Finding the share of Ga replaced by Al that gives GaAs (zinc blende) a chosen density

The question is at which share of Ga replaced by Al the density of GaAs (zinc blende) reaches 5.3 g/cm³, within 0.1 g/cm³. Calculations with AM05 in VASP answer it. The calculations cover only the settings 0, 25, 50, 75 and 100 %.

The first setting is 50 %. It gives 4.5 g/cm³. This is below the target. A second run, at 100 %, is needed to find the direction. It gives 3.7 g/cm³. The result is further from the target than before. The search turns to 0 %, on the other side. It gives 5.3 g/cm³. This is within the tolerance. The search ends here.